# A target transverse speed of sound among crystals of space group P-43m

Which of 12 crystals of space group P-43m has a transverse speed of sound of 2.7 km/s, within 0.2 km/s? The transverse speed of sound is calculated with GFN1-xTB in tblite for one candidate at a time.

The table below lists each candidate together with its mean atomic mass, which is known beforehand.

```
candidate  mean atomic mass (u)
Si7Sn                        39
Si3SnC4                      31
Cu3AgBr4                     77
Si4Ge3C                      43
TaSi3Ge4                     69
Si3Ge4Sn                     62
B4AsP3                       26
Si5Ge3                       45
B4P3N                        19
Ge5Sn3                       90
Ge3Sn5                      101
B4As3N                       35
```

For crystals of space group P-43m, earlier results indicate that the mean atomic mass and the transverse speed of sound mostly move in opposite directions: a higher mean atomic mass tends to accompany a smaller value of transverse speed of sound. The choice of candidates follows this.

The search starts with Si7Sn, whose transverse speed of sound comes out as 3.7 km/s. Because the result is too high, Si3Ge4Sn is calculated next. Its mean atomic mass of 62 u is higher, and it yields 2.7 km/s. This crystal fulfils the condition, which concludes the search.